The task is to find, among 10 crystals that contain arsenic, one with a longitudinal speed of sound of 6.1 km/s within 0.1 km/s. Candidates are calculated one after another using PET-OMat-S in UPET.

For every candidate, the mean atomic mass is already known and is given in the following table.

| candidate | structure | mean atomic mass (u) |
|---|---|---|
| Zr4Co4Sb3As | P-43m | 86.74 |
| AlGa3SbAsP2 | Pm | 61.85 |
| AlGaIn3As4P | Cm | 77.18 |
| AlIn4BAs5P | Cm | 75.22 |
| InAs | Pa-3 | 94.87 |
| In5As2N3 | I-4m2 | 76.60 |
| Al2CuAsSe2 | I-4m2 | 58.40 |
| Al3Ga2As2P3 | R3m | 46.32 |
| MnAs4 | P-1 | 70.93 |
| Al6As5P | Cm | 47.29 |

Among crystals that contain arsenic, a higher mean atomic mass has mostly gone with a lower longitudinal speed of sound in earlier results. This helps us decide which candidate to try.

1. We start with AlIn4BAs5P. Its longitudinal speed of sound is calculated to be 4.5 km/s.
2. Since the value is too low, we try Al3Ga2As2P3, whose mean atomic mass is lower at 46.32 u. The result is 6.1 km/s.

That matches the target of 6.1 km/s within the tolerance, and the search is complete after two runs.